Our target is a minimum direct gap of 2.20 eV for WMoSe4 (P-6m2), within 0.02 eV, and the setting to vary is the biaxial strain in the (0001) plane. Each run is a B3PW91 calculation in PySCF. The crystal structures had already been relaxed with PBE+D3(BJ) before these calculations were made. Any answer has to come from a short list, since runs are available at 0, +0.75, +1.5 and +2.25 % and nowhere in between.

The first run, at 0 %, gives 2.31 eV. The search began at an extreme setting, and the result came out too high. That leaves settings on one side only. Trying +0.75 % next gives 2.23 eV. The change was in the right direction, though too small. Pushing on to +1.5 % gives 2.14 eV. No setting meets the target of 2.20 eV. It lies between the values for the adjacent settings +0.75 % and +1.5 %, and both fall outside the tolerance. +0.75 % comes closest, with 2.23 eV. A simple linear interpolation puts the crossing point at around +1.00 %.